# Tuning the minimum direct gap of Si2GeC5 (Cm) by strain along [100] under uniaxial stress

To find the strain along [100] under uniaxial stress at which Si2GeC5 (Cm) has a minimum direct gap of 2.734 eV within 0.010 eV, runs at several settings are calculated with HSE06@PBE in GPAW. Before these calculations, the structures were relaxed with a different method, r2SCAN. Calculations are available only at -2, -1, 0, +1 and +2 %.

The first run, at 0 %, gives 2.674 eV.

Too low so far. A second run at -2 % is needed to see which way to go, and it gives 2.769 eV.

A straight line through the last two runs reaches the target at about -1.3 %. The nearest available setting is -1 %, which gives 2.730 eV.

The result is within the tolerance, and with that the search is complete after three runs.